# BaTe (rock salt): adjusting share of Ba replaced by Pb to reach a required band gap

Problem: determine the share of Ba replaced by Pb that gives BaTe (rock salt) a band gap of 1.101 eV ± 0.040 eV. Method: PBEsol, as run in Quantum ESPRESSO. The admissible settings are 0, 25, 50, 75 and 100 %, and no values between them are computed.

At 75 %, the starting point, the result is 0.863 eV. The value is too low. To learn which way it moves, a second run is made at 100 %, and the result is 0.611 eV. A straight line through the last two points puts the target near 51 %. We run at 50 %, the nearest available setting, and obtain 0.998 eV. A linear estimate gives about 37 %. The next run uses the nearest available setting, 25 %, and yields 1.098 eV. The result lies within the tolerance of the target value, and the search stops after four runs.